## Which of the crystals of three elements has the wanted effective hole mass

The target is an effective hole mass of 1.4 mₑ, with a tolerance of 0.1 mₑ. The candidates are 12 crystals of three elements. The effective hole mass comes from revPBE calculations in GPAW 26.7.0, one crystal at a time. All calculations start from structures that had been relaxed with PBEsol. Below is the band gap for every candidate. These values were calculated earlier.

```
candidate        band gap (eV)
AlInO3 (R3c)             2.554
Ga7As3P4 (Cm)            1.366
AlBiO3 (R3m)             2.629
Ga3As2P (Imm2)           1.058
Al3As2P (Imm2)           1.482
V2CdO6 (C2/m)            2.172
ZrSiC2 (P6_3mc)          0.488
Ge2SnC3 (Cc)             1.449
TlBiI4 (Cmmm)            0.833
AlFe3O6 (R3)             0.408
Al3AsP2 (P3m1)           1.406
LuTaO4 (P-4m2)           2.051
```

Earlier results for crystals of three elements show that a larger band gap mostly goes with a larger effective hole mass. This guides the choice of candidates. Starting with Ga7As3P4 gives 0.2 mₑ. Below the target. The search turns to AlBiO3, whose band gap is 2.629 eV, a larger value. Its result is 1.4 mₑ. This crystal is the one sought. The search ends.